Among 9 crystals that contain niobium, one with a bulk modulus of 208.2 GPa, within 8.0 GPa, was sought. Candidates were calculated one after another with PET-OMat-S, using UPET 0.3.1. Values of formation energy from earlier calculations were available for all candidates and are given below.

| candidate | structure | formation energy (eV/atom) |
|---|---|---|
| Nb3CN2 | P-6m2 | -0.87 |
| Nb3V2N5 | Amm2 | -1.12 |
| Sc2TiNbAg4 | Pmm2 | 0.02 |
| NbV3C4 | Cmmm | -0.44 |
| Nb3V3Ru2 | R3m | -0.18 |
| ZrTaNbGa9 | Cm | -0.30 |
| Ta2Nb3CN4 | Amm2 | -1.00 |
| TaNbWC3 | I4mm | -0.30 |
| Nb7MoN8 | P2/m | -0.82 |

The choice of candidates followed earlier results for crystals that contain niobium, in which a higher formation energy mostly came with a lower bulk modulus.

The calculation for Nb7MoN8, the starting candidate, gave 280.6 GPa.

Too high. The search moved to a higher formation energy and chose NbV3C4, at -0.44 eV/atom, which gave 270.8 GPa.

To bring the value down, Nb3V3Ru2 was calculated next, its formation energy being -0.18 eV/atom and thus higher. The result was 209.6 GPa.

This crystal matched the target of 208.2 GPa, and the search was ended after three runs.